# Identifying a crystal of suitable density among crystals of space group R3m that contain tin

To find a density of 4.0 g/cm³ within 0.2 g/cm³ among 9 crystals of space group R3m that contain tin, the candidates are calculated one by one with PBEsol in the unnamed plane-wave code. Each candidate's mean atomic mass is known in advance and appears in the following table.

| candidate | mean atomic mass (u) |
|---|---|
| Zn3CdSiSnO8 | 41.7 |
| Zr2CoAuSn2 | 112.6 |
| CoCuAgSn | 87.3 |
| SiGe4Sn5 | 91.2 |
| Si3Ge4Sn | 61.7 |
| Sn3CO8 | 41.3 |
| Si5GeSn2 | 56.3 |
| TiSnPb2O6 | 67.7 |
| Si2Sn3 | 82.5 |

Earlier results for crystals of space group R3m that contain tin show that those with a higher mean atomic mass mostly have a higher density. This guides the choice of candidates.

The calculation for Zr2CoAuSn2, taken first, yields 9.2 g/cm³. Too high a value calls for a lower mean atomic mass, so Si3Ge4Sn (61.7 u) follows. It gives 4.5 g/cm³. A linear estimate from the last two results puts the target near a mean atomic mass of 56.3 u. The nearest remaining candidate is Si5GeSn2 (56.3 u), which yields 3.9 g/cm³. With this result the search for a crystal matching 4.0 g/cm³ is complete.